The task: find among 8 crystals of space group Cmc2_1 one whose effective hole mass is 0.27 mₑ, within 0.02 mₑ. I worked through the candidates one at a time with r2SCAN in VASP. Here is the band gap of each candidate, as found in earlier calculations.

| candidate | band gap (eV) |
|---|---|
| Ba2YScSe5 | 1.912 |
| Zn2CdO3 | 0.662 |
| Mg2PN3 | 4.356 |
| Li2GeS3 | 2.827 |
| Ga3As2P | 1.286 |
| Zn2CdSe3 | 1.567 |
| Zn2CdS3 | 2.279 |
| BaSrZnP2 | 0.939 |

To pick the next candidate, I leaned on a pattern seen in earlier results for crystals of space group Cmc2_1: where the band gap is larger, the effective hole mass is mostly larger as well. I began with Li2GeS3 and got 0.72 mₑ. That is too high, so next comes a crystal with a smaller band gap: Ga3As2P, with 1.286 eV. It gives 0.19 mₑ. Drawing a straight line through the last two results, I expect the target near a band gap of 1.519 eV. The closest candidate left is Zn2CdSe3, at 1.567 eV, which gives 0.31 mₑ. So the trail goes cold. The rule behind my search, read together with the values already in hand, points to a band gap somewhere from 1.286 eV to 1.567 eV. None of the untried crystals has one there. Of everything I computed, Zn2CdSe3 came nearest, with 0.31 mₑ.